For MgO (R-3m), the mean nearest-neighbour distance should reach 2.1272 Å, give or take 0.0010 Å. The setting varied is the biaxial strain in the (0001) plane, and each run uses rigid-ion Morse in LAMMPS. Runs are available only at the following settings: 0, +0.5, +1 and +1.5 %.

The first calculation is done at 0 % and comes out at 2.1201 Å.

At this point the value is too low. We know that stretching a crystal usually moves its atoms apart. Following that, the next choice is +0.5 %, and the result is 2.1252 Å.

The direction was right, but the step was too small. At +1 %, further along, the result is 2.1302 Å.

Between +0.5 % and +1 % there is no available setting, and neither of them comes within the tolerance of the target. The target, 2.1272 Å, still lies between their two results. The closer of the pair is +0.5 %, at 2.1252 Å, and a straight-line estimate places the target at about +0.70 %.